The aim is to find the pressure at which ZrTi2Pb3O9 (P4/mmm) has a lattice parameter a of 3.994 Å, within 0.002 Å. Method: PBEsol in VASP 6.6.1. The search is limited to 0, 1.5, 3 and 6 GPa, as runs at other settings are not possible.

The first run, at 0 GPa, gives 4.017 Å. 1.5 GPa comes next, because pressure usually shortens the lattice parameters and the value so far is too high. It gives 4.006 Å. A linear estimate from the last two runs puts the target near 3.1 GPa. The closest setting, 3 GPa, gives 3.995 Å. The result lies within the tolerance, so no further run is needed.